Using FLEUR with LDA, runs for BaBr2 (Pnma) at different values of pressure are made until the band gap comes within 0.02 eV of 3.86 eV. Structures were relaxed beforehand with PBEsol. Only 0, 2, 4 and 8 GPa are available as settings for the runs.

A first run is made at 0 GPa and gives 4.02 eV. With the starting run at the edge of the range and its value too high, all remaining candidates lie on one side. Result for 2 GPa: 3.85 eV. Close enough to 3.86 eV. Done after two runs. Between the runs, interpolation places the exact target of 3.86 eV at about 1.88 GPa.